Picking a crystal with a set surface energy from films with (110) faces that contain carbon

Among 14 films with (110) faces that contain carbon, we look for one with a surface energy of 1.41 J/m², within 0.06 J/m², calculating each candidate separately with PBE in GPAW 26.7.0. The mean nearest-neighbour distance of each candidate is known from earlier calculations and is listed below.

\begin{tabular}{lrrr}
\hline
candidate & crystal structure & film & mean nearest-neighbour distance (Å) \\
\hline
NbC(110) & zinc blende & 5.1 Å & 2.034 \\
TiTaNbC3(110) & I4mm & 6.7 Å & 2.139 \\
HfTaC2(110) & P4/mmm & 4.6 Å & 2.211 \\
NaC(110) & I4\_1/acd & 4.8 Å & 1.883 \\
V2BC(110) & P4/mmm & 8.4 Å & 2.050 \\
TaNbC2(110) & P4/mmm & 11.2 Å & 2.182 \\
Ta2NbC3(110) & I4/mmm & 6.7 Å & 2.158 \\
HfC(110) & zinc blende & 3.6 Å & 2.072 \\
Ta3NbC4(110) & P4/mmm & 6.7 Å & 2.165 \\
LaC2(110) & I4/mmm & 11.2 Å & 1.745 \\
SrC2(110) & I4/mmm & 8.7 Å & 1.766 \\
Hf2TaNbC4(110) & P4/mmm & 4.6 Å & 2.204 \\
HfTaNbC3(110) & I4mm & 9.1 Å & 2.171 \\
V2CN(110) & P4/mmm & 8.3 Å & 2.002 \\
\hline
\end{tabular}

Within films with (110) faces that contain carbon, those with a larger mean nearest-neighbour distance have mostly shown a higher surface energy in earlier results, and this guides the search. For TiTaNbC3(110), the first candidate, the calculated surface energy is 1.48 J/m². The result lies above the target. The next candidate therefore has a smaller mean nearest-neighbour distance: HfC(110), at 2.072 Å, which gives 1.92 J/m². Against expectation, HfC(110) gives a value further from the target, so the mean nearest-neighbour distance is only part of the picture. The search continues. To bring the value down, the search moves to a smaller mean nearest-neighbour distance. With 1.883 Å, NaC(110) is chosen, and it gives 0.38 J/m². A linear estimate based on the last two results points to a mean nearest-neighbour distance of about 2.009 Å, and V2CN(110), the nearest remaining candidate at 2.002 Å, yields 1.10 J/m². A linear estimate from the last two results places the target near a mean nearest-neighbour distance of 2.053 Å. The closest remaining candidate is V2BC(110) (2.050 Å), which yields 1.45 J/m². This crystal is the one that was looked for, and the search ends here.